**Search among crystals of four elements for a target band gap**

Sought is a crystal among 13 crystals of four elements whose band gap is 0.996 eV (within 0.100 eV). Candidates are calculated one after the other with r2SCAN, using VASP 6.6.1. The crystal structures had been relaxed with PBEsol before these calculations. For each candidate, the mean atomic mass is known beforehand. These values are listed here.

```
candidate,structure,mean atomic mass (u)
Li2TaNbO6,P4/m,38
Ta5Cr2WN8,C2/m,82
ZrHf2Cr3N6,Amm2,57
CaSc2TiO6,Imm2,27
ScGa2InO6,R3,40
Mn2Cu2AsP,P4mm,57
ZrHfGe2O6,Pmm2,51
HfNbV2O8,Pmmm,42
SrHfPb2O6,Fm-3m,78
Cs2SnPbBr6,P4/mmm,107
SiGe3Sn2N8,Cm,43
BaNi2SbAs,I4mm,90
Yb2TiSnO6,P4/mmm,61
```

For crystals of four elements, earlier results indicate that the band gap is mostly smaller when the mean atomic mass is higher. This trend was applied when selecting candidates.

For CaSc2TiO6, the first candidate, a band gap of 3.220 eV is calculated. The result is above the target. Yb2TiSnO6, whose mean atomic mass is higher (61 u), is calculated next, and 2.254 eV is obtained. The linear estimate from the last two results is a mean atomic mass of about 105 u. The remaining candidate nearest to that is Cs2SnPbBr6, at 107 u, and it gave 0.975 eV. With this, the sought crystal is found, and no further candidates were calculated.